The question is which biaxial strain in its plane brings the maximum zone-centre phonon frequency without LO shift of ZrSnSe4 (single layer) to 231.1 cm⁻¹, within 1.0 cm⁻¹. It is answered by PBEsol calculations carried out with the unnamed plane-wave code. Runs are available at -2.4, -1.2, 0, +1.2 and +2.4 % and at no intermediate or further settings.

Starting at 0 %, the calculated value is 241.7 cm⁻¹.

Because the value is too high and one point does not give the direction, the next run is at -2.4 %. The result is 251.6 cm⁻¹.

Drawing a straight line through the last two points puts the target near +2.6 %. The run at +2.4 %, the nearest available setting, gives 231.6 cm⁻¹.

The target is reached at +2.4 %, where the value is 231.6 cm⁻¹.